## Searching films with (11-20) faces for one with a wanted ionisation energy

You wanted to know which of the 8 films with (11-20) faces has an ionisation energy of 5.907 eV, within 0.090 eV. Since the ionisation energy has to be calculated for one candidate at a time, I ran them one after another with PBEsol in VASP.

From earlier calculations, the band gap of each candidate is already known, as the table below shows.

| candidate | crystal structure | film | band gap (eV) |
|---|---|---|---|
| Al3GaO6(11-20) | R-3 | 9.7 Å | 3.1 |
| In5SbAs4(11-20) | R3m | 6.6 Å | 0.3 |
| AlBPN(11-20) | R3m | 7.9 Å | 0.9 |
| AgBiS2(11-20) | R-3m | 4.1 Å | 2.2 |
| CaSb2O6(11-20) | P-31m | 5.3 Å | 1.8 |
| AlInO3(11-20) | R3m | 8.1 Å | 1.6 |
| MgZnSeS(11-20) | P3m1 | 8.0 Å | 2.6 |
| Hg2AsI(11-20) | R3m | 9.0 Å | 1.3 |

Among films with (11-20) faces, a larger band gap has mostly gone with a higher ionisation energy in earlier results, which helped decide which candidate to try.

1. To begin with I took CaSb2O6(11-20), which gave 7.293 eV.
2. Being too high, the result pointed to a crystal with a smaller band gap. That was AlBPN(11-20), at 0.9 eV, with a result of 5.160 eV.
3. On a straight line through the previous two points the target falls at a band gap of about 1.2 eV. Taking the nearest candidate left, Hg2AsI(11-20) (1.3 eV), gave 5.224 eV.
4. Since the result was below the target, I moved to AlInO3(11-20), with a larger band gap of 1.6 eV, and got 6.559 eV.

We have now finished four runs without finding a suitable crystal. Taken together, the search rule and the results suggest a band gap somewhere between 1.3 eV and 1.6 eV, with 5.907 eV as the value we were after, but there is no candidate left to try in that range. For reference, the closest value came from AlInO3(11-20), which gave 6.559 eV.